Crystals of space group R3m screened for a target volume per atom

Target: volume per atom of 28.90 Å³, within 0.40 Å³, among 11 crystals of space group R3m. Method PBE+D3(BJ), program unnamed, one candidate per run.

For every candidate the mean atomic mass is known beforehand. It is given below.

| candidate | mean atomic mass (u) |
|---|---|
| Li2Ga2TeSe3 | 65 |
| InBiTe2S | 122 |
| NbSeS | 68 |
| ScBi3Te2Se | 144 |
| Zn2BiBr | 105 |
| GaSbTe2Se | 105 |
| ReSeS | 99 |
| ZnHgSeS | 94 |
| Ga2Tl2TeSe3 | 114 |
| GaInSeS | 74 |
| VSbC2 | 49 |

In earlier results for crystals of space group R3m, the volume per atom is mostly larger where the mean atomic mass is higher. This was taken as a guide for the search among crystals of space group R3m.

1. The search begins with NbSeS, which gives 19.73 Å³.
2. This is too low, so a crystal with a higher mean atomic mass is taken next: Ga2Tl2TeSe3, with 114 u. It gives 28.34 Å³.
3. From a straight line through the latest two points, a mean atomic mass of about 117 u is expected. InBiTe2S (122 u) is calculated next: 28.69 Å³.

This matches the target within the tolerance, and the search ends with this crystal.